## Search among crystals that contain aluminium by band gap

Among 12 crystals that contain aluminium, a crystal with a band gap of 0.998 eV within 0.100 eV is sought. The band gap is calculated for one candidate at a time, with WC in GPAW. The calculations were performed on structures relaxed in advance with r2SCAN.

For every candidate, the mean atomic mass is available in advance, as listed here.

| candidate | structure | mean atomic mass (u) |
|---|---|---|
| Al2GaIn5Sb2As6 | Pm | 86.9 |
| LaAl2BiO6 | P-3m1 | 49.8 |
| TiAlCoRu | F-43m | 58.7 |
| Al4CoPtRh2 | P4/mmm | 71.0 |
| Al4Ni2IrRu | Pmm2 | 64.8 |
| Sc3Al3Ga2N8 | Pm | 29.2 |
| Nb12Al2GaSn | Fm-3 | 84.8 |
| AlGaAg2S4 | I-42m | 55.1 |
| AlIn5P6 | Pmm2 | 65.6 |
| YScAl2O6 | Imm2 | 28.4 |
| AlPS4 | I-4 | 31.0 |
| Ga3AlN4 | Cm | 36.5 |

Among crystals that contain aluminium, a higher mean atomic mass has mostly gone with a smaller band gap in earlier results. The choice of candidate is guided by this. The band gap of Al4CoPtRh2, taken first, comes out as 0.000 eV. As the last value lies below the target, AlGaAg2S4, with a lower mean atomic mass of 55.1 u, follows. It yields 0.967 eV. With 0.967 eV, AlGaAg2S4 meets the target of 0.998 eV after two runs.